At which biaxial strain in the (010) plane does the band gap of Al2GaN3 (Cm) come to 3.25 eV, within 0.02 eV? This question is answered here with PBEsol calculations in Quantum ESPRESSO. Only the settings -1.5, -0.75, 0, +0.75 and +1.5 % were available for the runs.

The search begins at −1.5 %, where the result is 3.40 eV.

Run one used an end setting and came out too high. That leaves settings on one side only. Next is −0.75 %, which gives 3.36 eV.

Drawing a straight line through the last two results, the target would be reached at about +1.31 %. The closest setting available is +1.5 %, and it gives 3.09 eV.

A linear estimate from the last two runs puts the target near +0.17 %, so I chose the nearest available setting, 0 %, where the result is 3.31 eV.

According to a straight line through the last two points, the target lies at about +0.41 %. The nearest setting that can be used is +0.75 %, which gives 3.24 eV.

Since this result lies within the tolerance, the search was complete after five runs.